We look for the pressure at which AlBN2 (P-3m1) has a minimum direct gap of 1.717 eV (to within 0.040 eV), using PBE+D3(BJ) in VASP 6.6.1. Runs can be performed at 0, 1.5, 3, 4.5 and 6 GPa, but not at any intermediate setting.

Starting at 0 GPa, we obtain 2.131 eV.

Starting from an extreme setting, the first result came out too high. This leaves the settings on one side only, and the next run, with 3 GPa, yields 1.719 eV.

The result falls within the tolerance, and no further runs are needed.